# Dependence of the volume per atom of Cu (hcp) on biaxial strain in the (10-10) plane

This section locates, by PBEsol calculations in GPAW, the biaxial strain in the (10-10) plane for which the volume per atom of Cu (hcp) equals 11.73 Å³ within 0.01 Å³. Calculations are available only at 0, +0.75, +1.5 and +2.25 %.

Starting at 0 %, we obtain 11.47 Å³. It is known that stretching a crystal usually gives it more volume. As the result was too low, the search moved to +1.5 % and obtained 11.64 Å³.

From the last two runs, a linear estimate puts the target at about +2.29 %. The closest available setting is +2.25 %, which gives 11.73 Å³. This result lies within the tolerance, which ends the search after three runs.